The pressure at which the isotopically pure lattice thermal conductivity at 300 K of InSb (zinc blende) reaches 12.7 W/(m K), within 0.3 W/(m K), is determined from PET-OMAD-S+D3(BJ) calculations performed with UPET 0.3.1. The accessible settings were limited to 0, 1, 2 and 3 GPa, and no intermediate values were considered.

An initial run at 3 GPa yields 8.7 W/(m K). The value from the first run at an extreme setting was found to be too low, which left settings on one side only. 2 GPa was taken next and gave 11.2 W/(m K). From a straight line through the two most recent results, the target is expected at about 1.4 GPa. At 1 GPa, the nearest available setting, 12.7 W/(m K) is obtained. With this value, the target of 12.7 W/(m K) is reached within the tolerance after three runs, and the search was stopped.